Goal: find the biaxial strain in the (0001) plane that brings the in-plane stress of Zn2TeS (R3m) to -0.87 GPa, give or take 0.20 GPa. Method: PBEsol, code: VASP 6.6.1. Runs are possible only at -1.6, -0.8, +0.8 and +1.6 %.

The first run, at -1.6 %, gives -2.00 GPa.

The current result is too low. It helps to recall that more stretching needs more tensile stress. Following that, we moved to -0.8 %, with a result of -0.97 GPa.

This is within the tolerance, and the search is complete after two runs.